The question addressed is at which share of Se replaced by S the lattice parameter c of As2Se3 (C2/m) comes to 9.2766 Å, within 0.0060 Å. It is answered with PBE+D3(BJ) calculations in the unnamed code. No settings other than 0, 33.3, 66.7, 83.3 and 100 % can be used for runs.

The first run, at 100 %, gives 8.9610 Å. The first run was made at one end of the available settings, and its value was too low. Only settings on one side remain, so 66.7 % was run next. It gave 9.1209 Å. A straight-line estimate through the last two points gives about 34 %. The nearest available setting is 33.3 %, and it yields 9.2664 Å. Since the target was approached but not reached, the next run is made further on, at 0 %, giving 9.2808 Å. This lies within the tolerance of the target, and the search is stopped here.